The question is which of 9 crystals that contain titanium has a minimum direct gap of 0.874 eV, within 0.080 eV. To answer it, the minimum direct gap is calculated with PBE+D3(BJ) in the unnamed plane-wave code, one candidate after the other. For each candidate, the formation energy is already available from earlier calculations.

| candidate | structure | formation energy (eV/atom) |
|---|---|---|
| TiBiO3 | R-3 | −2.10 |
| TiSn2SeS5 | P3m1 | −0.76 |
| HfTiCl8 | P2 | −1.81 |
| TiAsCl | P3m1 | −0.92 |
| TiPtS4 | P2/m | −0.86 |
| TiSnS4 | P-3m1 | −0.95 |
| TiO2 | P4_2/mnm | −3.05 |
| TiCl4 | C2/c | −1.68 |
| Ti4BrN4Cl3 | Fmm2 | −1.59 |

Among crystals that contain titanium, a higher formation energy mostly goes with a smaller minimum direct gap, according to earlier results. The search uses this to choose the next candidate. First in line is TiSn2SeS5, with a calculated value of 0.222 eV. Too low. A lower formation energy should help, so Ti4BrN4Cl3 (−1.59 eV/atom) comes next and yields 0.599 eV. Next comes TiBiO3, whose formation energy of −2.10 eV/atom is closest to the linear estimate of −2.20 eV/atom. Its result is 0.835 eV. With 0.835 eV, TiBiO3 meets the target, after three runs in all.